Target: a minimum direct gap of 0.96 eV, within 0.02 eV, among 9 crystals that contain tungsten. Each candidate is calculated in turn with LDA in GPAW. The crystal structures had been relaxed with a different method, rev-vdW-DF2, before these calculations. The mean atomic mass of each candidate is already known and is listed below.

| candidate | structure | mean atomic mass (u) |
|---|---|---|
| WMo2Te6 | P3m1 | 126.82 |
| W2Mo2Te5S3 | Pm | 107.81 |
| WMoTe2Se2 | P3m1 | 115.49 |
| W2Te3Se | C2/m | 138.24 |
| WMoSe4 | Pmma | 99.28 |
| WMoO4 | P-3m1 | 57.30 |
| WMoO6 | Pmc2_1 | 46.97 |
| W4Te7S | Cm | 138.38 |
| WMoTe4 | C2/m | 131.70 |

The choice was guided by earlier results for crystals that contain tungsten: where the mean atomic mass is higher, the minimum direct gap is mostly smaller. WMoO6 is calculated first. Its minimum direct gap comes out as 2.23 eV. To bring the result down, WMoTe4 is calculated next, with a higher mean atomic mass of 131.70 u. It gives 0.93 eV. A straight line through the last two points meets the target at a mean atomic mass of about 129.74 u. WMo2Te6 is taken as nearest, at 126.82 u, and gives 0.95 eV. The target of 0.96 eV is met by this crystal. The search is complete after three runs.